Which thickness of a film with (010) faces gives MgZn2O3 (Imm2) an electron affinity of 3.38 eV, within 0.03 eV? Runs with HSE06 in the unnamed code are carried out until this is settled. The calculations use structures that had previously been relaxed with PBE. Each run must use one of the following settings: 4.9, 9.8, 14.7 and 19.6 Å.

The run at 14.7 Å serves as a starting point and gives 3.92 eV. Too high so far. To find out which way the value moves, we try 9.8 Å and obtain 3.78 eV.

The result approached the target but did not reach it. The next run, at 4.9 Å, gives 3.39 eV. This agrees with the target of 3.38 eV within the tolerance, which concludes the search after three runs.